PbTiO3 (P4mm): solving for the pressure at a given band gap

Target: a band gap of 1.606 eV for PbTiO3 (P4mm), give or take 0.010 eV. The setting to find is the pressure. Calculations are done with PBE in FLEUR MaX-R8.1. Structure relaxation was done separately, with PBEsol. The available settings are 0, 5, 10 and 20 GPa. There are no runs at any other setting.

At 10 GPa, the result is 1.553 eV. That is too low, and one run does not tell us which way to go. So a second run at 5 GPa: it gives 1.609 eV.

This lies within the tolerance of the target, and the search is done. Interpolated between the runs, the setting for exactly 1.606 eV is about 5.27 GPa.